Let me now determine at which strain along [001] under uniaxial stress the minimum direct gap of SrSe2C2N2 (C2/c) equals 3.26 eV to within 0.01 eV. I calculate it with PBEsol, running VASP. My calculations are limited to the following settings: -3.6, -2.4, -1.2 and 0 %.

My first calculation is at −2.4 %. It gives 3.15 eV. The value is too low. With only one run I cannot yet tell in which direction to move, so I make a second run at −3.6 %, which gives 3.10 eV.

From a straight line through the two latest points I estimate about +0.2 %. So I run at 0 %, the nearest setting available, and find 3.26 eV. That is within the tolerance, so I stop here.

I collect every run from the steps above in the following table, in the order in which they were made.

\begin{tabular}{lr}
\hline
strain (\%) & minimum direct gap (eV) \\
\hline
-2.4 & 3.15 \\
-3.6 & 3.10 \\
0 & 3.26 \\
\hline
\end{tabular}